**Pressure that gives WMoSe2S2 (R3m) the wanted density**

At which pressure does the density of WMoSe2S2 (R3m) come to 7.66 g/cm³? The answer is found by calculations with PBE+D3(BJ) in VASP 6.6.1. A deviation of up to 0.02 g/cm³ is accepted. Only the settings 0, 1, 2 and 3 GPa are available for runs.

The first run is at 2 GPa. It gives 7.77 g/cm³. The current value is too high. It is known that pressure raises the density. The search therefore moves to 0 GPa, which gives 7.50 g/cm³. A straight line through the last two runs reaches the target at about 1.2 GPa. The nearest available setting is 1 GPa. The run at 1 GPa gives 7.65 g/cm³. The target of 7.66 g/cm³ is reached within the tolerance. The search stops after three runs.